**Searching over the pressure for a chosen lattice parameter c of Ba3Ti2SnO9 (P4/mmm)**

Here the goal is a lattice parameter c of 12.2785 Å for Ba3Ti2SnO9 (P4/mmm), within 0.0200 Å, and the setting to vary is pressure. All runs use PBE in CP2K. As for the grid, it covers 0, 4, 8 and 16 GPa and nothing in between, since no other settings could be run.

The first run, at 8 GPa, gives 12.0775 Å. So far the result is too low, and pressure usually shortens the lattice parameters. That points to 0 GPa, and running it gave 12.2731 Å. That is within tolerance of the target, so the search stops here.